For TiB2 (P6/mmm), the pressure is sought that gives an elastic constant C44 of 253 GPa to within 1 GPa. Each setting is evaluated with PET-OMAD-S in UPET. Runs can be carried out at 0, 2.5, 5 and 7.5 GPa, and at no other settings.

The search begins at 0 GPa, where the result is 239 GPa. Because the opening run at the extreme end of the range already produced a value below the target, the search could move in one direction only. At 2.5 GPa the result was 246 GPa. The last two runs, joined by a straight line, point to roughly 5.0 GPa. Since 5 GPa is the nearest setting available, it is calculated next and gives 253 GPa. Since the target of 253 GPa is met within the tolerance, the search stops here.